### What strain along [010] under uniaxial stress gives GeSnO4 (Cmmm) the density we are after

The aim was a density of 6.59 g/cm³ for GeSnO4 (Cmmm), within 0.01 g/cm³, by adjusting the strain along [010] under uniaxial stress. All runs were PBEsol calculations in VASP. The set-up only allows runs at -1.2, 0, +1.2 and +2.4 %, so I can't check any intermediate values.

The first run, at 0 %, gave 6.55 g/cm³.

Because stretching a crystal usually lowers its density, a value that is too low tells you which side of the range to search. I therefore went to -1.2 % and got 6.61 g/cm³.

None of the available settings gets within the tolerance. The target of 6.59 g/cm³ sits between the results for -1.2 % and 0 %, adjacent settings, and the better of them is -1.2 % with 6.61 g/cm³. A linear interpolation suggests the target would be reached at about -0.8 %.